Goal: among 10 crystals that contain aluminium, find one with a volume per atom of 9.90 Å³ within 0.30 Å³. The volume per atom is computed with MACE-MPA-0 in MACE for one candidate after another.

I start from the mean atomic mass, which is available for all candidates:

| candidate | mean atomic mass (u) |
|---|---|
| YTaNbAlO8 (P2) | 43 |
| SrZnAl2As (P3m1) | 56 |
| Al2Ni7Si2 (P-6m2) | 47 |
| AlN (Pa-3) | 20 |
| ZrTi3Al3Ga (Pm) | 48 |
| NaAlCuS3 (Imm2) | 35 |
| YScAl2N4 (Cm) | 30 |
| NaAl2Ag3B2S8 (C2) | 42 |
| Al4Rh (I4/m) | 42 |
| NbAlO4 (Cmc2_1) | 31 |

Earlier results for crystals that contain aluminium show that those with a higher mean atomic mass mostly have a larger volume per atom. I used this to guide the choice.

I began with NbAlO4. Its volume per atom comes out as 12.48 Å³. Since the result is above the target, I picked a crystal with a lower mean atomic mass: AlN, at 20 u. It gives 10.11 Å³. This crystal meets the criterion, so I stopped after two runs.